Goal: among 17 crystals of space group Cm, find one whose minimum direct gap is 0.604 eV within 0.080 eV. Method: WC calculations in GPAW, one candidate after another. All structures had first been relaxed with r2SCAN. The properties were then calculated with another method. For every candidate, the mean atomic mass is already known. It is listed in the table below.

```
candidate    mean atomic mass (u)
Al2Ga3InN6                     38
Tl3AsSe2S                     125
Mg5PbSe3S3                     55
AlGa3InN5                      42
Ga6As5P                        69
Mg2ZnCdTe4                     92
Zn3SeS2                        57
Zr2SiGeO8                      34
Zn3CdTeSeS2                    72
AlInO3                         38
Si4GeC5                        25
MgZnO2                         30
AlGaIn2O6                      42
K2TaNbO6                       45
Al5Ga3As4P4                    48
Si4PbC5                        38
Si4SnC5                        29
```

To decide which candidate to try, we use what is known about crystals of space group Cm. Earlier results show that those with a higher mean atomic mass mostly have a smaller minimum direct gap.

1. The first calculation is for AlInO3 and gives 2.131 eV.
2. Too high. Following the rule of thumb, we pick Mg2ZnCdTe4, with a higher mean atomic mass of 92 u. The result is 1.314 eV.
3. To lower the result, we choose a higher mean atomic mass. The candidate Tl3AsSe2S (125 u) gives 0.623 eV.

This crystal meets the target of 0.604 eV within the tolerance. The search ends here, after three runs.